The question addressed by these PBEsol calculations in VASP 6.6.1 is at which pressure the lattice parameter c of Li2Mg2CO (R3m) equals 17.191 Å, within a tolerance of 0.020 Å. Runs can be performed at 0, 1.5, 3, 4.5 and 6 GPa, and at no settings in between.

At 4.5 GPa, the first calculation gives a value of 17.064 Å.

At this point the result is too low. It is known that pressure usually shortens the lattice parameters. This points the search toward 3 GPa, where the value is 17.182 Å. This meets the target of 17.191 Å within the tolerance, so the search stops after two runs.